**The in-plane stress of ZrTiCu2 (Amm2) as a function of biaxial strain in the (100) plane**

The goal is an in-plane stress of −1.2 GPa for ZrTiCu2 (Amm2), with a tolerance of 0.2 GPa. We vary the biaxial strain in the (100) plane and calculate each case with PET-OMAD-S in UPET. The choice is restricted. Runs are possible at -1.6, -0.8, +0.8 and +1.6 %, and not at values in between.

The search begins at −1.6 %, and this run gives −2.4 GPa. Here the result is too low. Since more stretching needs more tensile stress, we can tell where to look rather than guess. The next run uses −0.8 %, and it yields −1.1 GPa. The result lies within the tolerance, so no further runs are needed.